Identifying a crystal among crystals of space group R-3m that contain sulfur with a required minimum optical phonon frequency

The aim is to find, among 12 crystals of space group R-3m that contain sulfur, a crystal whose minimum optical phonon frequency is 140.2 cm⁻¹ to within 4.0 cm⁻¹. Candidates are calculated one after another using PBEsol in GPAW. The candidates and their mean atomic mass, which is already known, are given below.

\begin{tabular}{lr}
\hline
candidate & mean atomic mass (u) \\
\hline
RbYS2 & 59.62 \\
CsBiS2 & 101.50 \\
SrMgS2 & 44.01 \\
ScAgS2 & 54.24 \\
TlSbS2 & 97.56 \\
LiScS2 & 29.00 \\
BaPbS2 & 102.16 \\
TlBiS2 & 119.37 \\
YTlS2 & 89.35 \\
NaBiS2 & 74.02 \\
Ni2SeS & 57.10 \\
TlAsS2 & 85.86 \\
\hline
\end{tabular}

Earlier results for crystals of space group R-3m that contain sulfur show that those with a higher mean atomic mass mostly have a lower minimum optical phonon frequency. This relation guides the choice of the next candidate. Calculation begins with ScAgS2, which gives 46.4 cm⁻¹. The value lies below the target. Moving to a lower mean atomic mass, the next choice is LiScS2 (mean atomic mass: 29.00 u), with the result 199.4 cm⁻¹. A straight line through the last two results puts the target at a mean atomic mass of about 38.77 u. Of the remaining candidates, SrMgS2 comes closest (44.01 u), and it gives 138.5 cm⁻¹. This is the crystal that was sought, and the search ends here.